## Target density: candidates among crystals of space group R3

The task is to find a density of 1.9 g/cm³, within 0.2 g/cm³, among 11 crystals of space group R3. Candidates are calculated one at a time using SevenNet-l3i5 in SevenNet. The following table gives the known mean atomic mass for all candidates.

```
candidate       mean atomic mass (u)
Li2SnTeO6                       35.6
Li2GeTeO6                       31.0
Mg3Al2S6                        29.0
NaNb2HO6                        30.6
Zn3TeO6                         42.0
PbSb2O6                         60.7
Li2PbTeO6                       44.5
AlFeBi2O6                       59.7
YAlO3                           32.8
Co3IrSi4                        60.2
Ba3Mg2ZnB3O9F3                  36.2
```

In earlier results for crystals of space group R3, the mean atomic mass and the density mostly rose together, with a higher mean atomic mass matching a higher density. This informs which candidate comes next.

First, Li2SnTeO6: the result is 5.5 g/cm³.

The result exceeds the target. We move to a lower mean atomic mass and take Mg3Al2S6 (29.0 u), which yields 2.0 g/cm³.

The result is close enough to 1.9 g/cm³, and this crystal completes the search.